For NbN (WC type), the pressure yielding a Drude plasma energy of 1.699 eV to within 0.007 eV is sought. PBEsol calculations with Quantum ESPRESSO 7.5 are used for this purpose. The search was confined to the discrete settings 0, 3, 6, 9 and 12 GPa.

An initial run at 12 GPa yields 1.811 eV. The value from the first run at an extreme setting was found to be too high, which left settings on one side only. 6 GPa was taken next and gave 1.735 eV. A straight line through the last two runs reaches the target at about 3.2 GPa. The nearest available setting, 3 GPa, gives 1.699 eV. With this value, the target of 1.699 eV is reached within the tolerance after three runs, and the search was stopped.